Which of 10 films that contain oxygen has an ionisation energy of 7.593 eV, to within 0.200 eV? To answer this, the ionisation energy is calculated for one candidate at a time, with r2SCAN in VASP. The following table shows the band gap of the candidates, as found in earlier calculations.

| candidate | crystal structure | film | band gap (eV) |
|---|---|---|---|
| Sc2HfGeO7(010) | Cm | 13.2 Å | 4.4 |
| BaSrO2(11-20) | P-6m2 | 3.6 Å | 1.2 |
| GaInO3(11-20) | R3c | 5.3 Å | 1.8 |
| Li5AlO4(010) | Pmmn | 6.4 Å | 3.6 |
| YPO4(110) | I4_1/amd | 9.7 Å | 5.4 |
| InHO2(100) | Pmn2_1 | 5.0 Å | 1.9 |
| CdSeO4(100) | Pmn2_1 | 9.9 Å | 2.8 |
| SrWO4(001) | I4_1/a | 11.8 Å | 4.8 |
| Cs2O(11-20) | R-3m | 18.6 Å | 1.1 |
| HfSnO4(010) | P2_1/c | 7.2 Å | 2.9 |

Within films that contain oxygen, earlier calculations suggest that a larger band gap usually comes with a higher ionisation energy. That tendency guides which candidate is tried next. For the first candidate, BaSrO2(11-20), the ionisation energy comes out at 1.975 eV. Since the value falls short of the target, the next candidate should have a larger band gap. This is SrWO4(001), at 4.8 eV, which yields 7.518 eV. This crystal is therefore the one we were looking for, and no further candidates need checking.